Which of 13 crystals that contain carbon has a band gap of 1.8 eV, within 0.1 eV? Each candidate is calculated in turn. The calculations use rSCAN in GPAW. Before these calculations, the structures had been relaxed with PBE.

The table below gives the known mean atomic mass of each candidate.

| candidate | mean atomic mass (u) |
|---|---|
| WC (WC type) | 97.9 |
| MoC (P6_3/mmc) | 54.0 |
| TiCO4 (I4_1/amd) | 20.6 |
| SiC (wurtzite) | 20.0 |
| SiCO4 (Cmmm) | 17.3 |
| Ba2Si3C (R32) | 61.8 |
| VWC2 (P-6m2) | 64.7 |
| Ca2Si3C (R32) | 29.4 |
| GeSe4C (Cc) | 66.8 |
| HfSiC2 (R3m) | 57.6 |
| HfTa3NbC5 (Imm2) | 87.4 |
| SiGeC14 (Imm2) | 16.8 |
| Si14GeC (P-42m) | 29.9 |

The candidates are crystals that contain carbon. For such crystals that contain carbon, earlier results link a higher mean atomic mass with a smaller band gap in most cases. The choice relies on this link. A first calculation for WC gives 0.0 eV. That is too low. The next candidate has a lower mean atomic mass. It is MoC, with a mean atomic mass of 54.0 u. It gives 0.0 eV. The result is below the target. So a crystal with a lower mean atomic mass comes next: SiGeC14, at 16.8 u. It yields 1.8 eV. That is the crystal looked for. No further candidates are needed.